### The product of resistivity and mean free path of HfC (rock salt) and the shear strain between [001] and [110] that delivers it

We set out to find which shear strain between [001] and [110] gives HfC (rock salt) a product of resistivity and mean free path of 27.7 ×10⁻¹⁶ Ω m², within 0.1 ×10⁻¹⁶ Ω m², by calculating with LDA in VASP 6.6.1. The choice is limited, as the calculations can be carried out only at 0, +1.5, +3 and +4.5 %.

Starting at 0 %, we obtain 28.2 ×10⁻¹⁶ Ω m².

The search began at an extreme setting, and the result came out too high. That leaves settings on one side only. Trying +1.5 % next gives 27.8 ×10⁻¹⁶ Ω m².

That is within the tolerance, so the search stops here.